## Volume per atom among crystals of space group Pm

This section looks for a volume per atom of 13.8 Å³, to within 0.5 Å³, among 10 crystals of space group Pm. The volume per atom of each candidate is computed separately with PET-OMat-S in UPET. Each candidate's mean atomic mass is known beforehand and is given here.

```
candidate,mean atomic mass (u)
In4AsPN2,74.15
Al2GaIn5As8,81.07
Ni3Pd3SiGe2,74.30
HfV3Si3Ge,61.03
Cr3Ru3P2,65.14
CoNi2PtB4,51.83
Si3Ge3Sn2,67.45
LiPd3Pt6,149.67
K2TaNbO6,44.80
Ti4PdPt3Si8,69.24
```

Earlier results for crystals of space group Pm show that those with a higher mean atomic mass mostly have a larger volume per atom. This trend guides the choice of candidates.

The search begins with LiPd3Pt6. Its volume per atom is 15.2 Å³. The value is too high, so we turn to Al2GaIn5As8, whose mean atomic mass is lower at 81.07 u. Its result is 27.2 Å³. Against the rule of thumb, the value for Al2GaIn5As8 departs from the target. The mean atomic mass is therefore only a partial guide, and the search continues. Being above the target, this calls for a lower mean atomic mass. K2TaNbO6, at 44.80 u, gives 13.4 Å³. The crystal matches the target value 13.8 Å³ within the tolerance, which ends the search.